To find which of 10 sheets that contain oxygen reaches an electron affinity of 2.500 eV within 0.100 eV, calculations with rev-vdW-DF2 in Quantum ESPRESSO are made candidate by candidate. For each candidate, earlier calculations give the band gap shown in the table.

| candidate | form | band gap (eV) |
|---|---|---|
| PbSeO3 | single layer | 3.601 |
| V2Sn3O8 | 2 layers | 2.137 |
| CdH2O2 | 3 layers | 1.790 |
| AgPb4ClO4 | 2 layers | 2.595 |
| V2PbO6 | single layer | 2.261 |
| GeSnO2 | single layer | 1.779 |
| PbHClO | single layer | 3.410 |
| NiO2 | 3 layers | 0.932 |
| Mg2H2O3 | single layer | 2.487 |
| LiH2NO3 | 2 layers | 2.514 |

The choice is guided by earlier results for sheets that contain oxygen: in these, a larger band gap mostly comes with a smaller electron affinity. First comes V2Sn3O8, with an electron affinity of 3.673 eV. Since the result is too high, the next candidate has a larger band gap. This is AgPb4ClO4, at 2.595 eV, and it gives 3.214 eV. By a linear estimate from the last two results, the target corresponds to a band gap of about 3.307 eV. The closest remaining candidate, PbHClO at 3.410 eV, gives 2.737 eV. With the result above the target, PbSeO3 is chosen for its larger band gap of 3.601 eV. It gives 2.570 eV. The crystal thus meets the target within the tolerance, and the search ended.